**Search for the share of Ge replaced by Si that sets the density of GeO2 (Pbcn)**

For GeO2 (Pbcn), the share of Ge replaced by Si is sought at which the density equals 4.94 g/cm³ to within 0.10 g/cm³. Each run uses SevenNet-0+D3(BJ) in SevenNet. The available settings are limited to 0, 25, 50, 75 and 100 %.

A first calculation at 25 % gives 5.80 g/cm³.
This exceeds the target. A second run at 0 % is needed to find the direction, and it gives 6.19 g/cm³.
From a linear estimate through the last two points, the target lies at about 80 %. The run at the nearest available setting, 75 %, gives 4.88 g/cm³.
This run is within the tolerance, and the search concludes after three runs.